## Searching crystals that contain indium for a given formation energy

The question addressed here is which of 11 crystals that contain indium reaches a formation energy of -3.0229 eV/atom, allowing a deviation of 0.0700 eV/atom. Candidates were calculated singly with PBEsol in SIESTA 5.4.2.

The following table gives the previously known mean atomic mass for every candidate.

```
candidate   structure  mean atomic mass (u)
In2Co6CN        Fm-3m                 60.93
In8AuPd          C222                122.20
Sc4InN5          R-3m                 36.47
Y3Al4InO12         R3                 34.07
ScGaIn6O12         R3                 49.78
In3Au2Sb          R3m                143.36
InSi            I-4m2                 71.45
Ga2InSb3         P3m1                103.26
Li4GaIn2Bi       R-3m                 67.01
YSc4InN6         C2/m                 38.97
In5Te3S2       I4/mmm                102.10
```

Among crystals that contain indium, a higher mean atomic mass has in earlier results mostly gone together with a higher formation energy, and the search makes use of this.

1. The search begins with In2Co6CN, which gives -0.1107 eV/atom.
2. To lower the result, a candidate with a lower mean atomic mass is needed. Sc4InN5, at 36.47 u, gives -1.8905 eV/atom.
3. The value lies above the target. Y3Al4InO12, whose mean atomic mass is lower at 34.07 u, is therefore calculated next and gives -3.0243 eV/atom.

The result falls within the tolerance, so this crystal is the one that was looked for, and the search ends after three runs.